## Target band gap within crystals that contain oxygen

Target: a band gap of 1.986 eV, within 0.200 eV, among 13 crystals that contain oxygen. Candidates are run one by one with r2SCAN in VASP. The table lists the formation energy of every candidate, taken from earlier calculations.

| candidate | structure | formation energy (eV/atom) |
|---|---|---|
| Tl2CdSe2O6 | R-3m | -1.0435 |
| TaBiO4 | Cmmm | -2.2687 |
| Y2Te2O | P-6m2 | -2.1537 |
| GeSnO3 | Amm2 | -1.4072 |
| KLaHf2O6 | Pmm2 | -3.6487 |
| CeCu2BiSe2O2 | P4mm | -1.4334 |
| LaY2AlO6 | R3 | -3.5745 |
| TiSi2GeO8 | P3 | -2.7428 |
| CaZn2O3 | I4/mmm | -2.0467 |
| ZrHfGe2O6 | P4mm | -2.4777 |
| LaYSc2O6 | P-3m1 | -3.8185 |
| VGaO2 | R-3m | -1.9049 |
| SrMgO2 | P4/mmm | -2.6117 |

Earlier results show a pattern for crystals that contain oxygen. Those with a higher formation energy mostly have a smaller band gap, which guides the next pick. SrMgO2 is run first and yields 2.549 eV. The result exceeds the target, so the search moves to a higher formation energy: TaBiO4 (-2.2687 eV/atom) yields 2.110 eV. That matches the target of 1.986 eV, so this is the crystal sought. The search ends after two runs.